The task is to find the biaxial strain in the (001) plane at which Cd2TeSe (P-4m2) has a volume per atom of 30.84 Å³, within 0.02 Å³. The runs use PBEsol in VASP. The set of possible settings is fixed. It consists of -2.4, -1.6, -0.8 and 0 %.

Start at 0 %. Result: 31.15 Å³.

Because stretching a crystal usually gives it more volume and the current value is too high, the next setting to try is −1.6 %. This yields 30.83 Å³.

The target was 30.84 Å³. This result is within the tolerance, so the search ends.